**Mg2SiSnN4 (I-4): adjusting the biaxial strain in the (001) plane to match a given density**

The task: find the biaxial strain in the (001) plane at which Mg2SiSnN4 (I-4) has a density of 4.241 g/cm³, give or take 0.005 g/cm³. Each trial is a PET-OMAD-S calculation run in UPET. Keep in mind that results can be obtained for -2, -1, 0, +1 and +2 % only, so those are the settings we can check.

The first run, at 0 %, gives 4.261 g/cm³. The value so far is too high. Since stretching a crystal usually lowers its density, the next setting should be +2 %. It gives 4.226 g/cm³. The last two runs define a straight line that meets the target at around +1.1 %. At +1 %, the closest setting, we get 4.244 g/cm³. That is within the tolerance of the target, so no further runs are needed.